Finding a crystal with a chosen band gap among crystals of space group I4/mmm that contain oxygen

Which of 8 crystals of space group I4/mmm that contain oxygen has a band gap of 1.518 eV, within 0.100 eV? We calculate the band gap for one candidate at a time, using HSE06 in VASP.

For every candidate, the volume per atom is already known from earlier calculations. Here they are.

| candidate | volume per atom (Å³) |
|---|---|
| Sr2SiO4 | 11.990 |
| BaO2 | 16.542 |
| Sr2SnO4 | 14.848 |
| Ca2PbO4 | 15.039 |
| Rb2K2Br2O | 33.991 |
| Cs2Rb2Br2O | 41.707 |
| Ca2SnO4 | 13.725 |
| Ba2SnO4 | 16.351 |

For crystals of space group I4/mmm that contain oxygen, earlier results suggest a pattern. Where the volume per atom is larger, the band gap is mostly smaller. We let this guide the search. First in line is Ca2PbO4. The calculated band gap is 2.840 eV. We are above the target, so the next crystal should have a larger volume per atom. BaO2 fits, with 16.542 Å³, and gives 3.797 eV. For BaO2 the value went the wrong way, although the rule of thumb said otherwise. The volume per atom alone does not decide the outcome, and we continue. We are above the target, so the next crystal should have a larger volume per atom. Rb2K2Br2O fits, with 33.991 Å³, and gives 2.144 eV. Drawing a straight line through the last two results, we expect the target near a volume per atom of 40.599 Å³. The closest remaining candidate is Cs2Rb2Br2O at 41.707 Å³, and it gives 1.485 eV. That value is near enough to the target, and we stop here with this crystal.